We looked for the share of Na replaced by Rb at which NaH (rock salt) has a lattice parameter a of 4.80 Å, to within 0.06 Å, using PBE in VASP. Calculations could be set up at 0, 25, 50, 75 and 100 % and at no other settings.

At 75 %, the first calculation gave 5.84 Å. Because the value was too high and one run gave no direction, we made a second run at 25 %. It came out at 5.27 Å.

The step had been in the right direction but too small. A run further on, at 0 %, gave 4.83 Å. The value was within the tolerance, so we stopped after three runs.